The volume per atom of SiC (wurtzite) as a function of biaxial strain in the (11-20) plane, with a search for a target value

At which biaxial strain in the (11-20) plane does the volume per atom of SiC (wurtzite) reach 10.78 Å³, within 0.02 Å³? I answer this with r2SCAN calculations in the unnamed code. My calculations cover 0, +0.8, +1.6 and +2.4 % and nothing else.

Starting at 0 %, I get 10.34 Å³. So far the result is too low, and stretching a crystal usually gives it more volume. I therefore tried +0.8 % next and got 10.48 Å³. A linear estimate from the last two runs puts the target near +2.51 %, so I run at +2.4 %, the closest available setting. It gives 10.78 Å³. This is within the tolerance, so I stopped after three runs.